This search looks for the biaxial strain in the (010) plane that gives AlInB2N4 (Pm) an effective electron mass of 0.33 mₑ, within 0.01 mₑ. All runs use r2SCAN in VASP. Calculations can be done for 0, +1, +2 and +3 % and for no other settings.

Run 1, at 0 %: 0.37 mₑ.

An extreme setting was used for the first run. The value it gave was too high. The search can only move one way from there. +1 % came next. It gave 0.35 mₑ.

A straight line through the last two runs reaches the target at about +2.0 %. The nearest available setting is +2 %. It gives 0.32 mₑ.

This is within the tolerance. The search ends here.